Question: what biaxial strain in the (110) plane gives Hf2SiSnO8 (I-4m2) a minimum direct gap of 4.68 eV, within 0.02 eV? The runs below use LAK as implemented in VASP. The geometries come from an earlier relaxation with r2SCAN. The settings I can compute are limited to -4.5, -3, -1.5 and 0 %.

The first run, at -4.5 %, gives 4.81 eV.

My first run used the setting at one end of the range, and its result came out too high. That leaves only settings on one side, so I ran -1.5 % next, which gives 4.55 eV.

Fitting a straight line to the last two runs, I expect the target near -3.0 %. The run at -3 %, the nearest option, gives 4.69 eV.

This result lies within the tolerance of the target, and I stop after three runs.